**Search over the pressure for a target mean nearest-neighbour distance of TiTaCN (R3m)**

The question was at which pressure TiTaCN (R3m) would have a mean nearest-neighbour distance of 2.1329 Å, to within 0.0007 Å. Calculations with LDA in VASP were used to answer it. Calculations could be done only for the settings 0, 2, 4 and 6 GPa, and no values between or beyond these were available.

At 0 GPa, the first calculation gave 2.1378 Å. At this point the value was too high. From physics, pressure usually brings the atoms closer together. Following this, 4 GPa was run next and gave 2.1289 Å. A linear estimate from the last two runs put the target at about 2.2 GPa. The closest setting available was 2 GPa, and the run there gave 2.1333 Å. This was within the tolerance of the target, so the search ended.